Progress report: pressure and the lattice parameter a of CaS (rock salt)

The question for CaS (rock salt) is at which pressure its lattice parameter a reaches 5.60 Å, within 0.01 Å. I am answering it with PBEsol calculations in Quantum ESPRESSO. I can only run calculations at the following settings: 0, 1, 2 and 4 GPa.

At 0 GPa I get 5.63 Å. The value so far was too high. Since pressure usually shortens the lattice parameters, I moved to 2 GPa, on the side this points to, and obtained 5.57 Å. On a linear estimate through the last two runs, the target lies at about 1.0 GPa. I used 1 GPa, the nearest available, and obtained 5.60 Å. This is within the tolerance, so I stopped the search after three runs.